Determination of the biaxial strain in the (111) plane at which Cs2AgBiCl6 (Fm-3m) attains a given band gap

For Cs2AgBiCl6 (Fm-3m), the band gap depends on the biaxial strain in the (111) plane. The aim is to find the setting that gives 1.65 eV within a tolerance of 0.01 eV, and PW91 calculations in GPAW are used for this. Before the values were computed, the structures were relaxed with r2SCAN. Calculations can be carried out at the following settings only: -3.6, -2.4, -1.2 and 0 %.

A first run is made at 0 %, and a value of 1.74 eV is obtained. The first run was made at the extreme setting, and the value obtained is too high. Only settings on one side remain, so −2.4 % is taken next. It gives 1.68 eV.

Drawing a straight line through the two most recent results places the target at about −3.6 %. The calculation is carried out at −3.6 %, the setting closest to this, giving 1.65 eV. With 1.65 eV at −3.6 %, the result lies within the tolerance, and the search is ended after three runs.